At which strain along [100] under uniaxial stress does the maximum zone-centre phonon frequency without LO shift of Sc2ZnPb (P4/mmm) reach 217.78 cm⁻¹, within 0.80 cm⁻¹? Calculations with PBEsol in CP2K 2026.2 answer this. Runs can only be done at 0, +1.5, +3 and +4.5 %. Nothing in between is available.

Starting at +4.5 %, the calculation returns 224.18 cm⁻¹. With the first run at an extreme setting giving too high a value, there was only one way to go, and +1.5 % was run next, giving 215.57 cm⁻¹. Since the results at +1.5 % and +4.5 % bracket the target, we try +3 %, which lies in between, and obtain 219.49 cm⁻¹. Between the neighbouring settings +1.5 % and +3 % the result passes 217.78 cm⁻¹, yet neither lands within the tolerance. +3 % is nearer, at 219.49 cm⁻¹. By straight-line interpolation, the target would be reached at about +2.3 %.

For reference, the runs are collected here in the order in which they were carried out.

```json
[
  {"strain (%)": 4.5, "max. phonon at Γ, no LO shift (cm⁻¹)": 224.18},
  {"strain (%)": 1.5, "max. phonon at Γ, no LO shift (cm⁻¹)": 215.57},
  {"strain (%)": 3, "max. phonon at Γ, no LO shift (cm⁻¹)": 219.49}
]
```